Which of 11 elemental crystals has a longitudinal speed of sound of 8.69 km/s, within 0.10 km/s? You calculate the longitudinal speed of sound for one candidate at a time with optB86b-vdW in VASP 6.6.1. For each candidate we already know the mean nearest-neighbour distance from previous calculations, as the table shows.

```
candidate,structure,mean nearest-neighbour distance (Å)
Pt,fcc,2.7922
Ag,fcc,2.8913
Cu,fcc,2.5455
Ru,fcc,2.6804
Fe,bcc,2.4282
Ni,fcc,2.4659
Os,hcp,2.6863
Sn,P6_3/mmc,2.8502
Au,fcc,2.9136
Ru,hcp,2.6402
Si,diamond,2.3620
```

For elemental crystals, previous calculations show that mean nearest-neighbour distance and longitudinal speed of sound mostly move in opposite directions. A larger mean nearest-neighbour distance thus points to a lower longitudinal speed of sound, and we choose accordingly.

First you compute Pt and get 4.08 km/s.

That is too low, so the next candidate has a smaller mean nearest-neighbour distance: Fe, with 2.4282 Å. It gives 6.37 km/s.

Since the value falls short of the target, Si comes next, with a smaller mean nearest-neighbour distance of 2.3620 Å. It gives 8.70 km/s.

The value is close enough to 8.69 km/s, so this crystal is the answer.